Which pressure brings the band gap of WO3 (Pbcn) to 3.03 eV, within 0.01 eV, was established by successive HSE06 calculations with the unnamed plane-wave code. Calculations are available only at 0, 4, 8 and 12 GPa, so the search is confined to these settings.

The first calculation, at 0 GPa, gives 2.79 eV. With the first run placed at one end of the range of settings and its result too low, the remaining candidates all lay on one side, and the following run, at 4 GPa, gave 2.93 eV. According to a linear estimate from the last two runs, the target lies near 6.9 GPa. At 8 GPa, the nearest setting available, the calculation yields 2.96 eV. The last step went in the right direction but not far enough, so the next calculation is made further on, at 12 GPa. It gives 3.03 eV. This lies within the tolerance, and the search ended there.